We look among 16 crystals that contain phosphorus for one whose band gap is 2.272 eV, to within 0.090 eV. Each candidate is calculated separately with HSEsol in VASP. Before these calculations, the structures had been relaxed with PBE. The mean atomic mass of every candidate is already known:

```
candidate         mean atomic mass (u)
AlBP2 (P-4m2)                       25
Ga7Sb3P4 (R3)                       70
Al2InP3 (P3m1)                      44
Al3GaP4 (P-43m)                     34
Al2SbP (R3m)                        52
AlGa3As2P2 (Cm)                     56
AlPO4 (I-4)                         20
Al2SbP (P3m1)                       52
Al12SbAs9P2 (Pm)                    49
AlIn2As2P (P3m1)                    73
In4As3P (P-43m)                     89
Ga4SbAsP2 (Cm)                      67
Ga7Sb3As2P2 (P1)                    76
Mn2PI (P-6m2)                       67
In2SbP (P3m1)                       96
Ga7Sb3As3P (P1)                     79
```

Earlier results on crystals that contain phosphorus link the two properties. Where the mean atomic mass is higher, the band gap is mostly smaller, and this guides which candidate to try. The first crystal calculated is AlIn2As2P. Result: 1.037 eV. Too low. So next a crystal with a lower mean atomic mass: AlGa3As2P2, whose mean atomic mass is 56 u. It gives 1.823 eV. The last two results, on a straight line, point to a mean atomic mass of about 46 u. Al2InP3 is closest with 44 u and gives 1.918 eV. Below target. Next is Al3GaP4, with a lower mean atomic mass of 34 u. Result: 2.255 eV. That matches the target of 2.272 eV, so this crystal is the one, found after four runs.